ZrMo2O8 (C2/c): the biaxial strain in the (010) plane needed for a target in-plane stress

Target: an in-plane stress of 2.18 GPa, within 0.40 GPa, for ZrMo2O8 (C2/c). Setting varied: biaxial strain in the (010) plane. Method: PET-OMat-S in UPET. Calculations are available only at -3, -1.5, +1.5 and +3 %.

The search starts at -1.5 %, which gives -2.04 GPa.

It is known that more stretching needs more tensile stress. The value so far is too low, so the search continues with +3 %, which yields 4.50 GPa.

The linear estimate from the last two runs is about +1.4 %. The closest setting available is +1.5 %, which gives 2.12 GPa.

This matches the target within the tolerance. The search ends here, after three runs.

The complete list of runs, in the sequence they were carried out, is given here.

| strain (%) | in-plane stress (GPa) |
|---|---|
| -1.5 | -2.04 |
| 3 | 4.50 |
| 1.5 | 2.12 |